Here is the question. At which strain along [100] under uniaxial stress does the effective electron mass of AlB3N4 (Pm) reach 0.71 mₑ, within 0.01 mₑ? We answer it with rev-vdW-DF2 calculations in VASP 6.6.1. Nothing between the listed points is computed. The available settings are -2, -1, 0 and +1 %.

We start at -2 %. The result is 0.60 mₑ. At the extreme setting used first, the computed value is too low. The remaining settings lie on a single side, and 0 % is taken next. It gives 0.67 mₑ. Use the last two points for a linear estimate. That gives about +1.1 %. The available setting nearest to it is +1 %, with 0.71 mₑ. This meets the target 0.71 mₑ within the tolerance. No more runs are needed.